Selecting from crystals of space group R3 by formation energy

Among 11 crystals of space group R3, which one has a formation energy of −2.08 eV/atom (within 0.09 eV/atom)? We compute candidates singly with LDA in GPAW. From earlier calculations we already know the volume per atom of every candidate. The table collects these values.

```
candidate,volume per atom (Å³)
MgZn4CdO6,11.876
Cd6TeSe5,27.850
Ni3SeS,13.221
Mg2TiGeO6,9.726
LuAlGa2S6,18.655
Mg2SiGeO6,9.076
Mg2GeSnO6,10.194
Co4Si3Ge,10.690
Zn2GeSnO6,10.242
Ir4Si3Ge,13.272
MgZnGe2O6,9.563
```

Earlier results on crystals of space group R3 guide the search. In that group, crystals whose volume per atom is larger mostly have a higher formation energy. We start with Zn2GeSnO6, which gives −1.87 eV/atom. The value lies above the target, so the next candidate has a smaller volume per atom: Mg2SiGeO6 at 9.076 Å³, giving −2.80 eV/atom. A linear estimate from the last two results suggests a volume per atom of roughly 9.979 Å³. The closest remaining candidate is Mg2GeSnO6 (10.194 Å³), which yields −2.47 eV/atom. To meet the target of −2.08 eV/atom, the wanted crystal should have a volume per atom between 10.194 Å³ and 10.242 Å³, as the rule and the results so far indicate. No candidate that remains untried lies there. The search ends with Zn2GeSnO6 nearest, at −1.87 eV/atom.